**Which value of the pressure brings KTlTeCl6 (P4_2/mmc) to the wanted lattice parameter a**

My goal was a lattice parameter a of 6.671 Å for KTlTeCl6 (P4_2/mmc), within 0.010 Å, by adjusting the pressure. I did the calculations in VASP 6.6.1 at the LDA level. Of all the settings, only 0, 1.5, 3 and 4.5 GPa are open to me for runs.

I began with 0 GPa, which gave 6.904 Å.

The value so far was too high. Since pressure usually shortens the lattice parameters, I knew which side to go to, and the next run at 3 GPa gave 6.707 Å.

The last step went the right way but not far enough, so I went on to 4.5 GPa. It gave 6.637 Å.

I could not find a setting within the tolerance. The target, 6.671 Å, lies between what I got for 3 GPa and for 4.5 GPa, which are next to each other in the list. 4.5 GPa is closer, with 6.637 Å, and linear interpolation suggests the target would be reached near 3.8 GPa.